Biaxial strain in the (001) plane required for a target mean nearest-neighbour distance in CaPbTe2 (P4/mmm)

Goal: a mean nearest-neighbour distance of 3.239 Å for CaPbTe2 (P4/mmm), within 0.001 Å, set by biaxial strain in the (001) plane. All runs are optB88-vdW calculations in CP2K. The answer must come from runs at 0, +0.8, +1.6 and +2.4 %, since these are the only settings that can be computed.

The search begins at 0 %, with a result of 3.252 Å. The first run already used a setting at the end of the range, and its value came out too high. That leaves only the settings on one side of it, so the next run uses +0.8 %. It gives 3.246 Å.

A straight-line estimate gives about +1.73 %. The nearest setting, +1.6 %, yields 3.241 Å. The step moved toward the target but fell short, so +2.4 % is next: 3.235 Å. Look at +1.6 % and +2.4 %. No other setting lies between them. The target of 3.239 Å falls between their results. But both results miss the tolerance. So the search ends with +1.6 % as the closest, at 3.241 Å. Drawing a straight line between the two results gives about +1.87 %.